### Adjusting the share of O replaced by S to set the lattice parameter c of Al4CO4 (Cmc2_1)

The question was at which share of O replaced by S the lattice parameter c of Al4CO4 (Cmc2_1) would reach 9.203 Å, within 0.020 Å. Calculations with PBEsol in the unnamed plane-wave code were used to answer it. Only the settings 0, 3.12, 6.25 and 12.5 % were open to calculation.

The search began at 12.5 %, where the value came out at 9.260 Å.

The first run used the extreme setting at one end of the available range, and its value was already too high. Only settings on one side of it could therefore bring the value down, and the next run used 6.25 %, which gave 9.150 Å.

No setting met the tolerance. The target of 9.203 Å fell between the results for the adjacent settings 6.25 % and 12.5 %, of which 6.25 % came closer with 9.150 Å. Linear interpolation placed the target at about 9.3 %.